This section finds the biaxial strain in the (0001) plane giving GaAlN2 (P3m1) a minimum direct gap of 3.971 eV, within 0.030 eV, using HSE06@PBE calculations in GPAW. All structures had been relaxed beforehand using PBEsol. The data set contains runs at 0, +1.5, +3 and +4.5 % and at no other settings.

Run 1: 0 %, result 4.113 eV. After the first run, at a boundary setting, the value exceeded the target. The search continues on the one remaining side with +1.5 %, which yields 3.986 eV. The result matches 3.971 eV within the tolerance. The search ends after two runs.